I want the Poisson's ratio of Sr (fcc) to come to 0.29, within 0.01, and I search for the share of Sr replaced by La that achieves this with PET-OMAD-S calculations in UPET 0.3.1. You can choose among 0, 50, 75 and 100 %, since these are the settings at which runs can be done.

My first run, at 75 %, gives 0.34. I am above the target and do not yet know in which direction to go. At 0 % I get 0.27. Since 0 % and 75 % bracket the target, my next run is at 50 %, in between. It yields 0.32. Neither 0 % nor 50 % gives a result within the tolerance, although they are neighbours and 0.29 lies between their results. There is no setting in between to try. The closest is 0 %, at 0.27, and a straight line between the two results suggests about 20 %.